Runs with PBE in VASP 6.6.1 search for the biaxial strain in the (10-10) plane that brings the density of MgCd2S3 (P6_3mc) to 3.886 g/cm³, within 0.007 g/cm³. Runs are possible only at -2, -1, 0, +1 and +2 %.

A first calculation at 0 % returns 3.811 g/cm³. Current value: too low. It is known that stretching a crystal usually lowers its density. Accordingly, -1 % comes next and gives 3.849 g/cm³. A straight line through the last two runs reaches the target near -2.0 %. The nearest available setting is -2 %, which gives 3.886 g/cm³. This lies within the tolerance. Done in three runs.